**Searching over share of Ga replaced by In for a target Poisson's ratio in Ga3AsP2 (Cmc2_1)**

At which share of Ga replaced by In does the Poisson's ratio of Ga3AsP2 (Cmc2_1) come to 0.2670, within 0.0020? I answered this with PET-OMAD-S calculations in UPET. Runs can be done at 16.7, 66.7, 83.3 and 100 % and at no other setting.

The search began at 100 %, with a result of 0.2999. Starting from the extreme setting gave a result above the target, so there was only one direction left to go. I moved to 66.7 %, and the result was 0.2898. The last step went the right way but not far enough, so I went on to 16.7 %. It gave 0.2671. Since this lies within the tolerance, no further runs were needed. The search took three runs in total.